This search looks for the biaxial strain in the (0001) plane that gives GaBP2 (P3m1) a volume per atom of 15.53 Å³, within 0.05 Å³. Each run is a calculation with SevenNet-l3i5 in SevenNet 0.13.0. Runs were possible at a fixed set of values, namely -2, -1, 0, +1 and +2 %.

We start at 0 %. The result is 15.89 Å³. The value stands too high at this point. Because stretching a crystal usually gives it more volume, the right move is clear. The search goes to -2 %. There it finds 15.43 Å³. Between -2 % and 0 %, the value crosses the target. The next step is -1 %, within that interval. It returns 15.66 Å³. The search stops here with no setting that fits. Neighbouring settings -2 % and -1 % give results on either side of 15.53 Å³. Neither is within the tolerance. Setting -2 % comes closest, with 15.43 Å³. Linear interpolation puts the target at around -1.6 %.

For reference, the following table collects each run from the text in its original order.

```
strain (%),volume per atom (Å³)
0,15.89
-2,15.43
-1,15.66
```